Finding the strain along [1-100] under uniaxial stress at which FeNi (WC type) has a desired mean nearest-neighbour distance

To establish the strain along [1-100] under uniaxial stress at which the mean nearest-neighbour distance of FeNi (WC type) equaled 2.502 Å to within 0.002 Å, a series of PBE calculations was run in VASP 6.6.1. Only the settings -2.4, -1.6, -0.8 and 0 % were available for the calculations.

A first calculation was performed at 0 % and yielded 2.514 Å. It is known that stretching a crystal usually moves its atoms apart. As the current value was too high, -1.6 % was tried next and yielded 2.490 Å. A linear estimate from the last two runs placed the target near -0.80 %. The run at -0.8 %, the closest available setting, yielded 2.502 Å. The target of 2.502 Å was thus met within the tolerance, and no further runs were made.